This entry records the search for a crystal, among 8 crystals that contain iron, with a degree of spin polarisation near the Fermi level of 100 %, within 1 %. The degree of spin polarisation near the Fermi level is calculated with LDA in PySCF 2.15.1, one candidate at a time. All structures used here were previously relaxed with PBEsol.

The values of the mean atomic mass, known beforehand for all candidates, are given in the table below.

```
candidate         mean atomic mass (u)
FePd (P-3m1)                        81
FeNi (CsCl type)                    57
FeNiPt (P3m1)                      103
AlFe (CsCl type)                    41
FeCo (CsCl type)                    57
BiFeO3 (R3c)                        63
FePt (P4/mmm)                      125
FeO (rock salt)                     36
```

In earlier results for crystals that contain iron, those with a higher mean atomic mass have, for the most part, a lower degree of spin polarisation near the Fermi level. The selection of candidates takes this into account. For the first candidate, BiFeO3, the calculation yields 52 %. Too low. The search turns to FeO, whose mean atomic mass of 36 u is lower, and finds 100 %. With this result inside the tolerance, the crystal sought has been found after two runs.